Matching a set Debye temperature among crystals that contain lutetium

This search covers 8 crystals that contain lutetium. It seeks a Debye temperature of 565.1 K (tolerance 5.0 K) and calculates it with PET-MAD-S 1.6 in UPET 0.3.1 for one candidate at a time.

Earlier calculations give the following volume per atom for the candidates.

```json
[
  {"candidate": "Lu2Y", "structure": "R-3m", "volume per atom (Å³)": 29.901},
  {"candidate": "Lu4Bi3P", "structure": "Pm-3m", "volume per atom (Å³)": 27.099},
  {"candidate": "Lu4Sb3P", "structure": "Pm-3m", "volume per atom (Å³)": 25.837},
  {"candidate": "LuYCl6", "structure": "Fm-3m", "volume per atom (Å³)": 35.661},
  {"candidate": "Lu4As3P", "structure": "Pm-3m", "volume per atom (Å³)": 22.277},
  {"candidate": "LuCdCuAs2", "structure": "P3m1", "volume per atom (Å³)": 21.504},
  {"candidate": "LuY3N4", "structure": "Pm-3m", "volume per atom (Å³)": 14.399},
  {"candidate": "LuAlGa2S6", "structure": "R3", "volume per atom (Å³)": 19.282}
]
```

Guide for crystals that contain lutetium, from earlier results: a larger volume per atom mostly comes with a lower Debye temperature. The search starts with Lu4Bi3P, which gives 211.4 K. The result falls short, so the search moves to a smaller volume per atom: LuY3N4 (14.399 Å³) yields 567.2 K. That matches the target of 565.1 K, so this is the crystal sought. The search ends after two runs.